## Selection among crystals with the wurtzite structure by elastic constant C12

From a set of 11 crystals with the wurtzite structure, a crystal with an elastic constant C12 of 135 GPa is sought, with a tolerance of 4 GPa. The elastic constant C12 is computed for one candidate at a time using LDA in CP2K 2026.2. The following table gives the formation energy of each candidate, taken from previous calculations.

| candidate | formation energy (eV/atom) |
|---|---|
| MgS | -1.44 |
| InP | -0.22 |
| SiSn | 0.15 |
| MgO | -2.72 |
| ZnO | -1.64 |
| GaAs | -0.32 |
| ZnTe | -0.42 |
| AlN | -1.79 |
| SiC | -0.25 |
| GaP | -0.42 |
| BP | -0.47 |

The selection of candidates is guided by earlier results for crystals with the wurtzite structure, in which a higher formation energy mostly goes with a lower elastic constant C12. The first candidate is ZnTe, whose elastic constant C12 comes out as 41 GPa. The value lies below the target. The search therefore moves to AlN, whose formation energy of -1.79 eV/atom is lower, and obtains 133 GPa. The value agrees with the target of 135 GPa within the tolerance, so this crystal is the one being looked for.